This section finds the strain along [001] under uniaxial stress that gives Ti3AlN (Pm-3m) a mean nearest-neighbour distance of 2.221 Å. The tolerance is 0.001 Å. r2SCAN calculations in VASP are used. The choice of setting is limited to 0, +1.2, +2.4 and +3.6 %.

The search begins at 0 %, which gives 2.229 Å. The first run was at an end of the available range, and the result came out too high. This leaves settings on one side only. The next choice is +2.4 %, which gives 2.219 Å.

Next is +1.2 %, which lies between 0 % and +2.4 %, where the target is bracketed. It gives 2.222 Å. This lies within the tolerance. The search stops here, after three runs.

The full list of runs is given below, in run order.

| strain (%) | mean nearest-neighbour distance (Å) |
|---|---|
| 0 | 2.229 |
| 2.4 | 2.219 |
| 1.2 | 2.222 |